## Screening the band gap of crystals of two elements

The question is which of 13 crystals of two elements has a band gap of 8.38 eV, within 0.20 eV. The band gap is calculated with r2SCAN0 in VASP, one candidate at a time. Geometries come from a separate, earlier relaxation with PBE. For all candidates, the mean atomic mass is available beforehand:

```
candidate  structure  mean atomic mass (u)
Si3As4         P-43m                 54.85
SnO2            Pbcn                 50.24
RuAs2           Pnnm                 83.64
SiO2          rutile                 20.03
ZnS           P6_3mc                 48.72
ScN         P6_3/mmc                 29.48
Nb2O5           Pbam                 37.97
BP          wurtzite                 20.89
GaP         wurtzite                 50.35
CuCl        wurtzite                 49.50
GeO2        P4_12_12                 34.88
SiGe7           P3m1                 67.06
FeF2        P4_2/mnm                 31.28
```

Among crystals of two elements, a higher mean atomic mass mostly goes with a smaller band gap, according to earlier results. The search uses this trend to pick the next candidate.

The first candidate is RuAs2, with a band gap of 1.87 eV.

With the result below the target, the search moves to a lower mean atomic mass and takes BP (20.89 u), which gives 2.62 eV.

This is too low, so a crystal with a lower mean atomic mass is next: SiO2, with 20.03 u. It gives 8.30 eV.

With this result the crystal sought is found, and no further candidates are examined.